## Setting biaxial strain in the (001) plane so that Mg2CdO3 (Immm) has the wanted volume per atom

At which biaxial strain in the (001) plane does the volume per atom of Mg2CdO3 (Immm) reach 11.18 Å³, within 0.04 Å³? We answer this with PBEsol calculations in VASP. The settings available for the runs are -3, -1.5, 0, +1.5 and +3 %, and no others.

Run one is at 0 %. It gives 10.72 Å³.

Because stretching a crystal usually gives it more volume and the current value is too low, the next setting to try is +1.5 %. This yields 10.95 Å³.

Following a straight line through the two latest results, the target should lie near +3.0 %. The run at +3 %, the nearest setting, gives 11.18 Å³.

That is within the tolerance, and the search ends after three runs.

For reference, here are all the runs from this search, in the order they were carried out:

| strain (%) | volume per atom (Å³) |
|---|---|
| 0 | 10.72 |
| 1.5 | 10.95 |
| 3 | 11.18 |